At which pressure does the volume per atom of ScInO3 (R32) reach 12.032 Å³, within 0.030 Å³? This is answered by calculations with PBEsol in VASP 6.6.1. The possible settings for a run are limited to 0, 2, 4, 6 and 8 GPa, so the answer has to be found among these values.

The first run, at 0 GPa, gives 12.214 Å³. Because pressure lowers the volume per atom, a result that is too high tells us which side to search next. The protocol takes 4 GPa and obtains 11.949 Å³. Assuming a straight-line dependence through the last two runs, the target would be met at about 2.7 GPa. At 2 GPa, the nearest available setting, the result is 12.078 Å³. No available setting meets the target. The neighbouring settings 2 GPa and 4 GPa give results on either side of 12.032 Å³, yet both fall outside the tolerance. Of the two, 2 GPa comes closest at 12.078 Å³, and linear interpolation places the target at about 2.7 GPa.